**Locating the pressure at which Al5InAs3N3 (P3m1) attains a prescribed mean nearest-neighbour distance**

The question here is at which pressure the mean nearest-neighbour distance of Al5InAs3N3 (P3m1) reaches 2.079 Å, within 0.002 Å, and calculations with PBE+D3(BJ) in VASP 6.6.1 are used to answer it. Only the settings 0, 2, 4, 6 and 8 GPa are open to calculation, which means that the value in question has to be located within this fixed set.

Starting at 0 GPa, one obtains 2.091 Å.

It is known that pressure usually brings the atoms closer together. With the current value too high, this fixes the side on which the search must continue, and the run with 2 GPa returned 2.079 Å.

The result falls within the tolerance of the target, and the search is complete after two runs.